This section follows a search for the biaxial strain in the (0001) plane that brings the minimum direct gap of MgZnO2 (R-3m) to 2.79 eV, with a tolerance of 0.02 eV, based on optB88-vdW runs in SIESTA. Runs are available at -2.4, -1.2, 0, +1.2 and +2.4 % and at no other settings, which means the setting in question can only be one of these.

The initial run is made at −1.2 % and gives 2.96 eV.

Since the value is too high and one run cannot indicate the direction, a second calculation is carried out at 0 %, with a result of 2.88 eV.

From a straight line through the last two runs, the target should be reached at about +1.3 %. The next run is therefore made at +1.2 %, the nearest setting available, and gives 2.80 eV.

This satisfies the tolerance, and the search is complete.